The question is at which strain along [100] under uniaxial stress the volume per atom of CuS (P4_2/mmc) reaches 17.553 Å³, within 0.020 Å³. Calculations with PBEsol in Quantum ESPRESSO 7.5 are used to answer it. Runs can be carried out at -1.6, -0.8, 0, +0.8 and +1.6 %, and at no other setting.

At 0 %, the first calculation gives 17.372 Å³. The value so far is too low. It is known that stretching a crystal usually gives it more volume. The next run therefore uses +1.6 %, which gives 17.541 Å³. This meets the target of 17.553 Å³ within the tolerance. Two runs were needed in total.